For TiSi2C3 (I-4m2), the biaxial strain in the (001) plane is sought at which the volume per atom equals 11.28 Å³ within 0.03 Å³. The search uses PBE as implemented in VASP. The available runs are restricted to -2, -1, 0, +1 and +2 %.

Run one is made at 0 % and gives 11.41 Å³. It is known that stretching a crystal usually gives it more volume. With the present value too high, the search therefore moves to -1 %, which returns 11.27 Å³. This is within tolerance of the target, so the search ends here. By interpolation between the calculated points, the value would equal 11.28 Å³ at roughly -0.93 %.